This search covers 13 crystals of space group P2_1/c. The goal is a bulk modulus of 137.46 GPa, within 7.00 GPa. Candidates are calculated one at a time with PBEsol in VASP 6.6.1. Previous calculations provide the formation energy for all candidates. They are listed in the following table.

```
candidate	formation energy (eV/atom)
HfS2	-1.55
HfSe2	-1.22
RbTlBr4	-1.03
LiScTe4	-0.72
HfO2	-3.69
LiCdN	0.01
AuP2	-0.06
BaZrAl2O6	-3.12
BaSnO2	-2.08
NaSb	-0.31
TiO2	-3.14
SrMgO4	-1.86
RbInBr4	-1.26
```

For crystals of space group P2_1/c, earlier results link two properties. A higher formation energy mostly comes with a lower bulk modulus. We pick candidates with this in mind.

The first calculation is for HfO2. It gives 202.68 GPa.

This is too high. So we pick a crystal with a higher formation energy: BaSnO2, with −2.08 eV/atom. It gives 55.39 GPa.

A straight line through the last two results puts the target at a formation energy of about −2.98 eV/atom. Of the remaining candidates, BaZrAl2O6 comes nearest, with −3.12 eV/atom. It gives 127.24 GPa.

The last two results give a linear estimate. The target should lie at a formation energy of about −3.27 eV/atom. Among those left, TiO2 is closest at −3.14 eV/atom. It yields 198.14 GPa.

The search ends here without a match. Based on the results so far and the rule that guided the search, the wanted crystal should have a formation energy between −3.14 eV/atom and −3.12 eV/atom. None of the untried candidates has a formation energy in that range. The closest result was that of BaZrAl2O6, with 127.24 GPa. The search took four runs in total.